Our goal is a minimum direct gap of 0.61 eV, within 0.06 eV, among 12 crystals that contain selenium. We compute the minimum direct gap of one candidate after another with r2SCAN+D3(BJ) in VASP 6.6.1. Before these calculations, we relax the crystal structures with PBE+D3(BJ). The table lists the mean atomic mass of each candidate, which we already know.

```
candidate,structure,mean atomic mass (u)
GaInSeS,R3m,74
Bi4Te3Se3,P2/m,146
BiSbSe3,C2/m,114
GaInSeS,P6_3mc,74
ZnSe,zinc blende,72
Sn3Se2S4,C2/m,71
GaInSe2,P3m1,86
BiSbSe3,R3m,114
Sb4Se3S3,Pmn2_1,82
Al2Ga5InSe8,P3m1,72
ZnBeTeSe,Pmm2,70
ZnPbSeS,P3m1,96
```

Earlier results for crystals that contain selenium show that those with a higher mean atomic mass mostly have a smaller minimum direct gap. We use this to guide the choice.

The first candidate is ZnBeTeSe. It gives 1.83 eV. That is too high, so we turn to a crystal with a higher mean atomic mass: BiSbSe3 (C2/m), with 114 u. It gives 0.35 eV. Since the value lies below the target, we move to a lower mean atomic mass and take ZnPbSeS, at 96 u. It yields 0.51 eV. A straight line through the last two results puts the target at a mean atomic mass of about 85 u. Of the candidates left, GaInSe2 comes nearest (86 u), and it gives 0.76 eV. The four runs do not produce a match. We expect the wanted crystal to have a mean atomic mass between 86 u and 96 u, based on the results so far and the guiding rule, yet no untried candidate falls between these values. The closest result remains 0.51 eV, for ZnPbSeS.